## Screening of crystals of space group Fm-3m that contain oxygen for a target elastic constant C12

The task is to find which of 9 crystals of space group Fm-3m that contain oxygen has an elastic constant C12 of 116.77 GPa, within 0.30 GPa. Single-candidate runs with PBEsol in Quantum ESPRESSO are used. Earlier calculations give the following values of the volume per atom for the candidates.

\begin{tabular}{lr}
\hline
candidate & volume per atom (Å³) \\
\hline
Sr2TaAlO6 & 11.739 \\
Ba2ZrPbO6 & 15.120 \\
Sr2NbAlO6 & 11.709 \\
Sr2VAlO6 & 10.846 \\
Ba2MgSO6 & 11.860 \\
HfTiPb2O6 & 12.943 \\
BaNb2PbO6 & 13.378 \\
Ba2TiMnO6 & 12.103 \\
BaGe2PbO6 & 11.691 \\
\hline
\end{tabular}

The selection uses a trend seen in earlier results for crystals of space group Fm-3m that contain oxygen: a larger volume per atom mostly comes with a lower elastic constant C12. The search begins with HfTiPb2O6, for which the calculated elastic constant C12 is 113.04 GPa. This is too low, so a crystal with a smaller volume per atom is next: Ba2TiMnO6, with a volume per atom of 12.103 Å³. It gives 116.96 GPa. This meets the target within the tolerance, and the search among the crystals ends here.